GaRu (CsCl type) with the biaxial strain in the (001) plane varied to match a required density

Using r2SCAN in VASP 6.6.1, we searched for the biaxial strain in the (001) plane at which the density of GaRu (CsCl type) equalled 10.534 g/cm³ within 0.010 g/cm³. Runs could be carried out only at -1.5, -0.75, 0, +0.75 and +1.5 %, so the search was restricted to these settings.

The first run, at 0 %, gave 10.504 g/cm³.

At this stage the value was too low. It is known that stretching a crystal usually lowers its density. The search therefore continued with -1.5 %, and the result was 10.650 g/cm³.

The runs at -1.5 % and 0 % fell on either side of the target. A run at -0.75 %, between them, gave 10.577 g/cm³.

The settings -0.75 % and 0 % were neighbours, and the target of 10.534 g/cm³ lay between their results. Neither result fell within the tolerance, so the search ended without a match. The closer of the two was 0 %, with 10.504 g/cm³. A straight line between the two results reached the target at about -0.31 %.

Each of the runs above appears in the table below, listed in the order of calculation.

```json
[
  {"strain (%)": 0, "density (g/cm³)": 10.504},
  {"strain (%)": -1.5, "density (g/cm³)": 10.650},
  {"strain (%)": -0.75, "density (g/cm³)": 10.577}
]
```